The hunt for a set minimum direct gap among crystals that contain tin

Calculations with PBEsol in VASP 6.6.1 are made one candidate at a time, to find which of 11 crystals that contain tin has a minimum direct gap of 1.9 eV, within 0.1 eV.

Previous calculations supply the volume per atom for all of the candidates, collected here.

```json
[
  {"candidate": "CaSnPbCl6", "structure": "P312", "volume per atom (Å³)": 29.2},
  {"candidate": "Na2CdSnSe4", "structure": "I-42m", "volume per atom (Å³)": 24.6},
  {"candidate": "HfSn3O8", "structure": "P-42m", "volume per atom (Å³)": 11.3},
  {"candidate": "Al3InSn2O8", "structure": "Cm", "volume per atom (Å³)": 13.5},
  {"candidate": "Sn2Pb3Te4Se", "structure": "Cm", "volume per atom (Å³)": 31.5},
  {"candidate": "TiSnPb2O6", "structure": "Imm2", "volume per atom (Å³)": 13.0},
  {"candidate": "AlSnBrN2", "structure": "I-4m2", "volume per atom (Å³)": 15.5},
  {"candidate": "Ge2SnO4", "structure": "Pbam", "volume per atom (Å³)": 14.4},
  {"candidate": "Zr2HfSnO8", "structure": "P-4m2", "volume per atom (Å³)": 11.2},
  {"candidate": "CaCu2SnSe4", "structure": "I-42m", "volume per atom (Å³)": 25.3},
  {"candidate": "Li4Ti2SiSnO10", "structure": "P-4m2", "volume per atom (Å³)": 11.0}
]
```

Guided by earlier results for crystals that contain tin, the search relies on the finding that those with a larger volume per atom mostly show a smaller minimum direct gap.

To begin, AlSnBrN2 is calculated. Its minimum direct gap is 0.3 eV. To bring the value up, a crystal with a smaller volume per atom is chosen: Li4Ti2SiSnO10, at 11.0 Å³. It gives 3.4 eV. Going by a straight line through the last two results, the target should sit at a volume per atom of about 13.2 Å³. Next comes TiSnPb2O6 (13.0 Å³), giving 2.6 eV. By a linear estimate from the last two results, the target lies near a volume per atom of 14.8 Å³. The closest remaining candidate is Ge2SnO4, at 14.4 Å³, which yields 1.9 eV. This crystal fits, and the search ends here.